## Adjusting the biaxial strain in the (001) plane to obtain a chosen mean nearest-neighbour distance for Hf2N2O (C2/c)

To find the biaxial strain in the (001) plane at which Hf2N2O (C2/c) has a mean nearest-neighbour distance of 2.0756 Å, within 0.0010 Å, a series of SevenNet-0 calculations was run in SevenNet 0.13.0. Only the settings -3, -2, -1 and 0 % were available for the runs.

At 0 %, the first calculation gives a value of 2.0838 Å. At this point the result is too high. It is known that stretching a crystal usually moves its atoms apart. This points the search toward -1 %, where the value is 2.0760 Å. Since this falls within the tolerance, the search is finished.